For Lu2Al8Co (P4/mmm), the task is to find the shear strain between [100] and [001] at which the mean nearest-neighbour distance equals 2.699 Å to within 0.001 Å. The runs below are PBEsol calculations done in VASP 6.6.1. The runs can only be made at the following settings: 0, +0.75, +1.5 and +2.25 %.

The first run, at 0 %, gives 2.703 Å. The first run was made at an extreme setting, and the result was above the target. This leaves settings on one side only. We therefore try +1.5 % next and obtain 2.695 Å. Following a straight line through the last two points, the target should lie near +0.75 %. So the next run is at +0.75 %, the closest setting, and gives 2.700 Å. This is within the tolerance, so the search ends after three runs.